## Longitudinal speed of sound of In4SbP3 (P-43m) as a function of share of In replaced by Ga

The question is at which share of In replaced by Ga the longitudinal speed of sound of In4SbP3 (P-43m) reaches 4.9 km/s, within 0.1 km/s. I answered it with PBE calculations in VASP. The settings available to me are 0, 25, 50 and 75 %, and nothing in between.

The first run, at 25 %, gives 4.4 km/s. That lies below the target. A second run at 75 % was needed to find the direction. It gives 4.9 km/s. This one is within the tolerance. The search is finished.